Here, 11 crystals of three elements are candidates for a maximum zone-centre phonon frequency without LO shift of 647.2 cm⁻¹, with a tolerance of 20.0 cm⁻¹. Their maximum zone-centre phonon frequencies without LO shift are calculated singly with PBE, run in VASP, until one fits. Earlier calculations provide the mean nearest-neighbour distance of each candidate, as listed below.

```
candidate,mean nearest-neighbour distance (Å)
AgNO3 (R-3c),1.518
In4As3P (P-43m),2.631
CuAuSn2 (P-3m1),2.719
SrHfO3 (R3m),2.218
CsNaF2 (R-3m),2.631
NaZnAs (P4/nmm),2.765
Al3NiCu (P3m1),2.446
Mg3ZnO4 (P2_1/m),2.122
Ge2SeS (R-3m),2.756
ZrWC2 (P-6m2),2.227
Al7As5P2 (R3m),2.437
```

Earlier results for crystals of three elements show that those with a larger mean nearest-neighbour distance mostly have a lower maximum zone-centre phonon frequency without LO shift, and this guides the choice among the candidates.

1. The first calculation, for Al3NiCu, yields 372.8 cm⁻¹.
2. Too low, then. Moving to a smaller mean nearest-neighbour distance leads to Mg3ZnO4 (2.122 Å), for which the calculation returns 621.7 cm⁻¹.
3. The last result lies below the target, which points to a crystal with a smaller mean nearest-neighbour distance. AgNO3, at 1.518 Å, produces 1277.6 cm⁻¹.

The results gathered so far, read alongside the guiding rule, place the mean nearest-neighbour distance of the sought crystal somewhere between 1.518 Å and 2.122 Å. No untested candidate sits within those bounds, and so the search ends here. The closest value came from Mg3ZnO4, with 621.7 cm⁻¹.